**Setting the strain normal to the plane of Cr2FeSe2S2 (C2/m) through the biaxial strain in the (001) plane**

At which biaxial strain in the (001) plane does the strain normal to the plane of Cr2FeSe2S2 (C2/m) reach -0.890 %, within 0.090 %? MACE-MPA-0 calculations in MACE 0.3.16 answer this. Calculations are available only at the following settings: -1.6, -0.8, +0.8 and +1.6 %.

The search begins at -0.8 %, with a result of 0.467 %. The value so far is too high. Since a crystal that is stretched in a plane usually gets thinner across it, the next run uses +0.8 %, which gives -0.456 %. A straight line through the last two runs reaches the target at about +1.55 %. The nearest available setting, +1.6 %, gives -0.933 %. With this value inside the tolerance, the search is complete after three runs.